At which pressure does the elastic constant C11 of NaCNO (R3m) reach 59 GPa, within 2 GPa? To answer this, we ran PBEsol calculations in Quantum ESPRESSO. The available runs cover 0, 2.5, 5 and 7.5 GPa, and nothing in between or beyond.

The search begins at 0 GPa, with a result of 35 GPa. At the end of the range, the first run gave a value that is too low. That leaves settings on one side only. Next is 2.5 GPa, which gives 48 GPa. Drawing a straight line through the last two results puts the target near 4.6 GPa. The nearest setting we can use is 5 GPa, with a result of 58 GPa. That counts as a match for the target, and the search ends here after three runs.